### Which of the crystals of space group F-43m that contain oxygen has the wanted volume per atom

Goal: among 10 crystals of space group F-43m that contain oxygen, find one whose volume per atom is 16.62 Å³ within 0.30 Å³. Method: PBE calculations in VASP 6.6.1, one candidate after another.

For every candidate, the mean atomic mass is already known. It is listed in the table below.

```
candidate	mean atomic mass (u)
LuHf4O	150.82
CdBiO4	64.23
KBaLaWO6	59.52
Li4ZrO3	20.87
TaSiO4	45.51
CdO5	32.07
KRu4O	76.56
NaSrYWO6	47.94
TaPbO4	75.36
GeBiO4	57.60
```

For crystals of space group F-43m that contain oxygen, earlier results give a useful rule: when the mean atomic mass is higher, the volume per atom is mostly larger too. The choice below follows this rule. Candidate 1 is CdO5, with a calculated volume per atom of 10.22 Å³. The value is short of the target, so a crystal with a higher mean atomic mass comes next. For KRu4O, with 76.56 u, the result is 16.66 Å³. This matches the target of 16.62 Å³ within the tolerance, so this crystal is the one we are looking for.